Calculations with HSE06@PBE in GPAW were used to determine the thickness of a film with (010) faces for which AlGa2InP4 (Cm) reaches an ionisation energy of 6.074 eV, within 0.020 eV. The crystal structures had been relaxed beforehand with r2SCAN. Calculations are available only at 3.9, 5.9, 7.8 and 9.8 Å, so the answer is limited to these settings.

The first run, at 7.8 Å, gives 5.947 eV. Since the value is too low and one run cannot tell which way to go, we checked 3.9 Å as well and found 6.219 eV. With the target between the values at 3.9 Å and 7.8 Å, we tried 5.9 Å, between the two, which yields 6.070 eV. This lies within the tolerance around the target of 6.074 eV, so the search ends after three runs.